Which of 13 crystals of space group P6_3/mmc that contain arsenic has an elastic constant C33 of 214.24 GPa, within 10.00 GPa? The elastic constant C33 is calculated with PBEsol in VASP 6.6.1, one candidate at a time.

The formation energy of each candidate is known from earlier calculations and is listed in the following table.

\begin{tabular}{lr}
\hline
candidate & formation energy (eV/atom) \\
\hline
Li3As & -0.7148 \\
SrRhAs & -0.7883 \\
SrAl2As2 & -0.6500 \\
Nb2AsC & -0.7495 \\
Na3As & -0.4009 \\
CeIrAs & -0.9835 \\
KZnAs & -0.4405 \\
ZrAs & -1.2176 \\
Nb2BAs & -0.7581 \\
BaLiAs & -1.0035 \\
CaAgAs & -0.7597 \\
K3As & -0.3207 \\
Li2CuAs & -0.5183 \\
\hline
\end{tabular}

In earlier results for crystals of space group P6_3/mmc that contain arsenic, the formation energy and the elastic constant C33 mostly change in opposite directions: a higher formation energy is accompanied by a lower elastic constant C33. The choice of candidates follows this trend.

The search is begun with SrAl2As2, for which 110.69 GPa is obtained.

Too low a value calls for a lower formation energy, and SrRhAs, with −0.7883 eV/atom, is calculated next, yielding 88.57 GPa.

With SrRhAs, the distance to the target increases, so the formation energy cannot be the only relevant quantity. The search is carried on. As the value lies below the target, BaLiAs is selected, having a lower formation energy of −1.0035 eV/atom. It gives 58.85 GPa.

The result for BaLiAs moved away from the target, contrary to the rule of thumb, so the formation energy is evidently not the only factor. The search is continued. Since the result is too low, a lower formation energy is required. The candidate ZrAs (−1.2176 eV/atom) gives 216.64 GPa.

The search is ended here, since this crystal is the one sought. It was found after four runs.